Which pressure gives Ir (fcc) a volume per atom of 14.24 Å³, to a tolerance of 0.04 Å³? Runs with PBE in Quantum ESPRESSO settle the question. The available runs are limited to the settings 0, 5, 10 and 15 GPa.

The first calculation, at 0 GPa, yields 14.51 Å³. The value so far is too high. Since pressure lowers the volume per atom, the next setting is 10 GPa, which gives 14.13 Å³. Drawing a straight line through the two latest results gives roughly 7.1 GPa. The run is made at 5 GPa, the nearest available, and returns 14.31 Å³. Between the adjacent settings 5 GPa and 10 GPa the result passes through the target of 14.24 Å³, but neither value is within the tolerance. The best available is 5 GPa, at 14.31 Å³. By linear interpolation the target would be reached at about 6.9 GPa.